# Adjusting the biaxial strain in the (0001) plane to obtain a chosen volume per atom for YSi2 (P6/mmm)

To find out at which biaxial strain in the (0001) plane the volume per atom of YSi2 (P6/mmm) equals 19.10 Å³ to within 0.04 Å³, a series of PET-OMAD-S calculations was run in UPET. Only the settings 0, +1, +2 and +3 % were available for the runs.

Starting at +3 %, the calculation returns 19.37 Å³.

It is known that stretching a crystal usually gives it more volume. As the current value was too high, this pointed towards +2 %, and that run returned 19.10 Å³. Since this result lies within the tolerance, the search was complete after two runs.